Problem: find the pressure for which the net spin moment per atom of V2SeO2 (I4_1md) equals 0.28 μB within a tolerance of 0.02 μB. Calculations use PBEsol in VASP. Consider only 0, 1.5, 3 and 4.5 GPa, since runs at any other setting are not possible here.

The first run, at 4.5 GPa, gives 0.00 μB. The first value is too low, and it was obtained at an end of the range. Only one direction is left. Setting 1.5 GPa gives 0.46 μB. Drawing a straight line through the last two results puts the target near 2.7 GPa. The closest setting available is 3 GPa. It gives 0.29 μB. This meets the target of 0.28 μB within the tolerance. The search ends after three runs.